**Share of In replaced by Al needed for a given band gap in Ga2In3As2P3 (Cm)**

Runs with PBE+D3(BJ) in VASP are used to find the share of In replaced by Al at which Ga2In3As2P3 (Cm) reaches a band gap of 1.563 eV. A deviation of up to 0.070 eV is accepted. These calculations start from structures already relaxed with PBE. The settings available for runs are 0, 33.3, 66.7 and 100 %, and no others.

The first run, at 33.3 %, gives 0.657 eV. This is too low. One run does not show which way to go. A second run at 66.7 % gives 1.088 eV.

The last change was in the right direction. It was too small, so 100 % comes next. It yields 1.551 eV. The result lies within the tolerance. No further runs are needed.